A mean nearest-neighbour distance of 2.352 Å, to within 0.030 Å, is wanted from among 13 crystals of space group P3m1. The mean nearest-neighbour distance is worked out in Quantum ESPRESSO 7.5 with PBEsol, one crystal at a time. Each candidate's mean atomic mass is known beforehand. The values are as follows.

\begin{tabular}{lr}
\hline
candidate & mean atomic mass (u) \\
\hline
Ga2PN & 46.1 \\
Si5Pb3 & 95.3 \\
Si7Ge & 33.7 \\
Ti3Nb2Cu5 & 64.7 \\
MnCoNi2 & 57.8 \\
Ca2AsBr & 58.7 \\
YGa7P8 & 51.5 \\
GaCuS2 & 49.3 \\
Sc5BN6 & 26.6 \\
ScAl2InN4 & 33.7 \\
Zr3HfAl2C2 & 66.3 \\
CdPbS2 & 95.9 \\
WMoC & 97.3 \\
\hline
\end{tabular}

For crystals of space group P3m1, earlier results link a higher mean atomic mass with a larger mean nearest-neighbour distance in most cases. That trend steers the choice of candidate.

Starting with Ti3Nb2Cu5, the result is 2.625 Å.

Too high. The next candidate should have a lower mean atomic mass, so Ga2PN (46.1 u) is tried. It gives 2.065 Å.

A straight line through the last two results puts the target at a mean atomic mass of about 55.6 u. Of those left, MnCoNi2 comes nearest (57.8 u) and gives 2.405 Å.

That is too high, so next comes a crystal with a lower mean atomic mass: YGa7P8, at 51.5 u. It gives 2.379 Å.

The crystal matches the target of 2.352 Å, so no further crystals need checking.